We searched for the biaxial strain in the (010) plane that brought the volume per atom of ZrWBi2O8 (C2) to 13.64 Å³, within 0.03 Å³, using MACE-MPA-0 calculations performed with MACE. The grid of settings comprised -2.4, -1.2, 0, +1.2 and +2.4 % only.

The first run, at +1.2 %, gave 14.13 Å³. The result was too high. It is known that stretching a crystal usually gives it more volume. The search therefore moved to -1.2 %, and this run gave 13.81 Å³.

A straight line through the last two runs reached the target at about -2.5 %. The nearest available setting was -2.4 %, which gave 13.66 Å³. This agreed with the target of 13.64 Å³ within the tolerance, and no more runs were needed after three runs.